Among 12 crystals with the spinel structure, one with a maximum zone-centre phonon frequency without LO shift of 571.77 cm⁻¹ is sought. The tolerance is 20.00 cm⁻¹. Calculations use PBEsol in the unnamed plane-wave code and cover one candidate per run.

The mean nearest-neighbour distance of each candidate is known from earlier calculations. The values are listed below.

| candidate | mean nearest-neighbour distance (Å) |
|---|---|
| CdRh2O4 | 2.0596 |
| Al2CoO4 | 1.9197 |
| In2CdO4 | 2.1878 |
| MnGa2O4 | 2.0044 |
| Ga2CdO4 | 2.0301 |
| ZnRh2O4 | 2.0056 |
| ZnCr2O4 | 1.9725 |
| Co2NiTe4 | 2.4473 |
| CaIn2O4 | 2.2022 |
| Y2CdS4 | 2.5880 |
| MgAl2O4 | 1.9262 |
| Co2CuS4 | 2.2209 |

Among crystals with the spinel structure, a larger mean nearest-neighbour distance mostly goes with a lower maximum zone-centre phonon frequency without LO shift. Earlier results show this. The search uses it as a guide. Run 1: Co2NiTe4. Result: 251.38 cm⁻¹. The last result is too low. A crystal with a smaller mean nearest-neighbour distance is next. This is Ga2CdO4, with a mean nearest-neighbour distance of 2.0301 Å. It gives 692.52 cm⁻¹. A straight line through the last two results puts the target at a mean nearest-neighbour distance of about 2.1443 Å. Among those left, In2CdO4 comes nearest, at 2.1878 Å. It gives 581.31 cm⁻¹. This is the crystal looked for. The search concludes.